# Which of the crystals of space group I-4 has the wanted band gap

The task is to find, among 12 crystals of space group I-4, one whose band gap equals 3.212 eV within 0.090 eV. Calculations with LDA in GPAW 26.7.0 are done one candidate at a time. The geometries were not relaxed with the same method. They had been relaxed with r2SCAN in advance. Each candidate is listed with its mean atomic mass, which is known beforehand.

```json
[
  {"candidate": "InAsS4", "mean atomic mass (u)": 53.0},
  {"candidate": "AlAsS4", "mean atomic mass (u)": 38.4},
  {"candidate": "GaAsS4", "mean atomic mass (u)": 45.5},
  {"candidate": "ZnCu2GeTe4", "mean atomic mass (u)": 96.9},
  {"candidate": "CuAg2AsSe4", "mean atomic mass (u)": 83.8},
  {"candidate": "InPS4", "mean atomic mass (u)": 45.7},
  {"candidate": "Cd2GePbAs4", "mean atomic mass (u)": 100.5},
  {"candidate": "Ga2HgSe4", "mean atomic mass (u)": 93.7},
  {"candidate": "SnSiO4", "mean atomic mass (u)": 35.1},
  {"candidate": "In2HgSe4", "mean atomic mass (u)": 106.6},
  {"candidate": "InAg2BSe4", "mean atomic mass (u)": 82.2},
  {"candidate": "Cu2HgGeTe4", "mean atomic mass (u)": 113.8}
]
```

Earlier results for crystals of space group I-4 show a pattern. Those with a higher mean atomic mass mostly have a smaller band gap. This guides the choice of candidates.

1. The search starts with InPS4, which gives 2.191 eV.
2. Too low. We move to a lower mean atomic mass and select SnSiO4, with 35.1 u. There the value is 3.207 eV.

The result matches the target of 3.212 eV. This crystal is the one sought.